The target was a minimum direct gap of 1.7 eV, within 0.1 eV, among 9 crystals of two elements. Each candidate was calculated separately with PW91 in FLEUR MaX-R8.1. Before these calculations, all structures had been relaxed using rev-vdW-DF2.

The candidates and their known values of mean atomic mass were as follows.

| candidate | mean atomic mass (u) |
|---|---|
| SnO (Cmc2_1) | 67.35 |
| MoTe2 (P6_3/mmc) | 117.05 |
| GaN (P6_3/mmc) | 41.87 |
| PbO (P4/nmm) | 111.60 |
| BN (P-6m2) | 12.41 |
| GeS (Pnma) | 52.34 |
| BN (Fmm2) | 12.41 |
| SnSe (Pnma) | 98.84 |
| BN (P6_3/mmc) | 12.41 |

Since earlier results for crystals of two elements had mostly paired a higher mean atomic mass with a smaller minimum direct gap, this relation was used to pick the next candidate. First, BN (P6_3/mmc) was calculated, giving 3.5 eV. Since the value was above the target, the search moved to a higher mean atomic mass with SnO, at 67.35 u, which gave 1.7 eV. The result matched the target of 1.7 eV within the tolerance, so this crystal was the one sought.